Finding the biaxial strain in the (001) plane that sets the strain normal to the plane of Si2Ge2SnC (I-4m2)

This search looks for the biaxial strain in the (001) plane at which the strain normal to the plane of Si2Ge2SnC (I-4m2) comes to -1.05 %, within 0.20 %. Each run uses PBEsol in GPAW. Only the values -1.6, -0.8, +0.8 and +1.6 % can be sampled in the calculations.

The starting point is +1.6 %. It gives -1.79 %. The last value was too low. It is known that a crystal that is stretched in a plane usually gets thinner across it. This points to -0.8 % as the next setting. The run gave 0.93 %. From a straight line through the last two points, the target lies at about +0.95 %. The run at +0.8 % gives -0.94 %. This value is close enough to the target. The search is complete after three runs.